At which pressure does the density of GaPt (P2_13) reach 14.98 g/cm³, within 0.01 g/cm³? This is determined by calculations with PBEsol in the unnamed plane-wave code. Calculations can be carried out at 0, 0.3, 0.7 and 1.5 GPa and at no other settings.

Starting at 0 GPa, a value of 14.93 g/cm³ is found. The value so far is too low. Since pressure raises the density, the next setting was taken on the side this indicates: 0.7 GPa, which gave 14.98 g/cm³. This falls within the tolerance, so no further settings were tried.